# Selecting among crystals of 5 elements by longitudinal speed of sound

Calculations with MACE-MPA-0 in MACE are used to find, among 11 crystals of 5 elements, one whose longitudinal speed of sound is 4.7 km/s within 0.1 km/s. Candidates are taken one at a time.

The mean atomic mass of each candidate is already known and is listed below.

| candidate | structure | mean atomic mass (u) |
|---|---|---|
| ZrHfCo4Si2Ge2 | Amm2 | 71 |
| Mg5ZnTeSe3S2 | Pm | 51 |
| GeSnBiSb3Te8 | Pm | 128 |
| ScAl3Ga2B2N8 | Cm | 25 |
| VCoNiRuSi8 | Cm | 41 |
| LaScFeBiO6 | R3 | 54 |
| Ni2PdPtSiGe3 | Pm | 83 |
| MgZnCd2SO3 | Pm | 49 |
| Ba2Sc4ZrNbO12 | Pm | 42 |
| CdCu3SiSnO8 | R3m | 41 |
| LaYTaNbO8 | C2 | 52 |

Earlier results for crystals of 5 elements show that those with a higher mean atomic mass mostly have a lower longitudinal speed of sound. This trend, which holds for crystals of 5 elements, guides the choice of candidates.

The first calculation, for LaScFeBiO6, yields 5.2 km/s. The result is above the target, which points to a crystal with a higher mean atomic mass. ZrHfCo4Si2Ge2, whose mean atomic mass is 71 u, gives 5.8 km/s. The value for ZrHfCo4Si2Ge2 departs from the target, contrary to expectation from its mean atomic mass. Other factors play a part, and the search proceeds. Since the result exceeds the target, Ni2PdPtSiGe3 is chosen next for its higher mean atomic mass of 83 u. Its value is 4.7 km/s. This crystal matches the target within the tolerance and is the one sought.